At which biaxial strain in the (001) plane does the volume per atom of CdZnS2 (P-4m2) come to 21.63 Å³, within 0.04 Å³? Calculations with PBEsol in ABINIT give the answer. Calculations are available only at the following settings: -2.4, -1.2, 0, +1.2 and +2.4 %.

The search begins with a run at 0 %. The result is 21.81 Å³.

Given that the value is too high and that stretching a crystal usually gives it more volume, the appropriate next setting is −1.2 %. It yields 21.62 Å³.

That is close enough to the target of 21.63 Å³, and the search ends after two runs.